At which strain along [001] under uniaxial stress would the mean nearest-neighbour distance of Sn (I4_1/amd) come to 3.0426 Å, within 0.0006 Å? This was determined by SCAN calculations in VASP. Only the settings -1, -0.5, 0, +0.5 and +1 % were available for the runs.

The search began at +1 %, which gave 3.0398 Å. A value that was too low came from the first run, which had used the setting at the end of the range. The search therefore continued with 0 % on the only side left, and this run gave 3.0454 Å. A straight line through the last two runs reached the target at about +0.50 %. The nearest setting available was +0.5 %, which gave 3.0427 Å. This value was accepted as within the tolerance, which ended the search.

The runs are tabulated below in the order in which they were performed.

```
strain (%)  mean nearest-neighbour distance (Å)
1                                        3.0398
0                                        3.0454
0.5                                      3.0427
```